Using PBE+D3 in GPAW, we compute the density of states near the Fermi level of 8 crystals of two elements one by one until a candidate reaches 0.313 states/eV per atom within 0.010 states/eV per atom. Before computing these values, we optimize the structures with r2SCAN. The candidates and their known mean atomic mass are as follows.

```
candidate  structure  mean atomic mass (u)
SiC        rock salt                  20.0
MgCu2         I4/mmm                  50.5
CaAg            Cmcm                  74.0
Zn3Bi         I4/mmm                 101.3
Zn3Sn         I4/mmm                  78.7
SiC        NiAs type                  20.0
Li3Al2          R-3m                  15.0
Cu2Pb         I4/mmm                 111.4
```

Earlier results for crystals of two elements show that those with a higher mean atomic mass mostly have a higher density of states near the Fermi level, and this guides the choice of candidates.

1. Our first calculation, for Cu2Pb, gives 0.404 states/eV per atom.
2. To bring the value down, we move to Zn3Bi, which has a lower mean atomic mass (101.3 u). Its result is 0.310 states/eV per atom.

This makes it the crystal sought, and the search stops here.